**Adjusting number of layers to reach a target band gap for WTeS (P-3m1)**

At which number of layers does the band gap of WTeS (P-3m1) come to 1.33 eV within 0.05 eV? This was determined from a series of PBE+D3(BJ) calculations performed with VASP. Runs are available at 1, 2, 3 and 5 layers and at no other settings.

The first run, at 3 layers, gives 0.33 eV.

As the result lies below the target and one point alone does not show which way to proceed, we tried 1 layer next, obtaining 1.33 eV.

With the target of 1.33 eV now matched within the tolerance, the search ends after two runs.